Finding the shear strain between [001] and [010] that gives InCu3Ag2Sn2 (Pm) a chosen mean nearest-neighbour distance

Let us ask at what shear strain between [001] and [010] the mean nearest-neighbour distance of InCu3Ag2Sn2 (Pm) equals 2.6575 Å, allowing a tolerance of 0.0006 Å. The answer comes from calculations with PET-MAD-S 1.6, made in UPET. Calculations are available only at the following settings: 0, +1.5, +3 and +4.5 %.

The first run, at +4.5 %, gives 2.6492 Å. Because the opening run used a setting at the end of the range and fell short, every remaining candidate lies on a single side of it. We take +1.5 % next and obtain 2.6577 Å.

This lies within the tolerance of the target, so the search ends after two runs. Between the runs, interpolation puts the point where the value is exactly 2.6575 Å at about +1.57 %.